For Si2SnC3 (I-4m2), which biaxial strain in the (001) plane gives a band gap of 1.281 eV, to within 0.020 eV? Calculations with SCAN, run in VASP 6.6.1, will tell us. Calculations are possible at -2.4, -1.2, 0, +1.2 and +2.4 %, but not at any setting in between.

Starting at 0 %, we obtain 1.396 eV. This is too high. With only one run it is not clear which way to go, so a second run is made at -2.4 %. It gives 1.168 eV.

A straight line through the last two runs reaches the target at about -1.2 %. The nearest available setting is -1.2 %, which gives 1.282 eV. This is within the tolerance, so the search stops here.